**Search among crystals that contain calcium for a target effective electron mass**

An effective electron mass of 0.243 mₑ, within 0.030 mₑ, is the target of this search among 10 crystals that contain calcium. For each candidate, the effective electron mass is obtained from a separate PBE calculation in GPAW. For each candidate, the minimum direct gap obtained in earlier calculations is shown below.

\begin{tabular}{lr}
\hline
candidate & minimum direct gap (eV) \\
\hline
CaY2S4 (spinel) & 2.522 \\
BaCaZr2O6 (Fm-3m) & 3.230 \\
Ca2PbF6 (P-3m1) & 4.972 \\
BaCaTiSnO6 (I-4) & 2.729 \\
CaGa2Se4 (I-4) & 2.221 \\
SrCaO2 (R-3m) & 3.684 \\
CaHfAl2O6 (Imm2) & 4.178 \\
CaReH9 (P6\_3/mmc) & 3.242 \\
Ca2NF (P-3m1) & 1.598 \\
BaCaHf2O6 (Pmm2) & 3.866 \\
\hline
\end{tabular}

Among crystals that contain calcium, earlier results show that the effective electron mass is mostly larger where the minimum direct gap is larger. The candidates are chosen with this in mind.

As the first candidate, BaCaTiSnO6 is calculated, and its effective electron mass comes out as 0.667 mₑ.

The last result exceeds the target. A candidate with a smaller minimum direct gap is therefore calculated: CaGa2Se4 (2.221 eV), which yields 0.243 mₑ.

This is within the tolerance around the target of 0.243 mₑ, so this crystal is the one sought. The search is ended after two runs.